Using PET-OMAD-S in UPET 0.3.1, we calculate the Debye temperature of 9 crystals of space group Cmcm one by one until one comes within 20.0 K of 202.1 K.

We start from the volume per atom of the candidates, which earlier calculations have already provided.

<table>
<tr><th>candidate</th><th>volume per atom (Å³)</th></tr>
<tr><td>TiSi</td><td>14.53</td></tr>
<tr><td>Mg2Cd</td><td>20.88</td></tr>
<tr><td>ScZrBC2</td><td>11.53</td></tr>
<tr><td>RbCuS2</td><td>30.87</td></tr>
<tr><td>SrPb</td><td>35.40</td></tr>
<tr><td>HfSi</td><td>16.71</td></tr>
<tr><td>ZrSi</td><td>17.28</td></tr>
<tr><td>LiNbO3</td><td>13.80</td></tr>
<tr><td>SrSn</td><td>33.53</td></tr>
</table>

For crystals of space group Cmcm, earlier results suggest that the volume per atom and the Debye temperature tend to move in opposite directions: a larger volume per atom mostly means a lower Debye temperature. That guides which candidate to try. Starting with Mg2Cd, we get 244.0 K. Too high, so the next candidate should have a larger volume per atom. We take SrSn (33.53 Å³) and get 203.3 K. So this crystal matches within the tolerance, and the search stops here.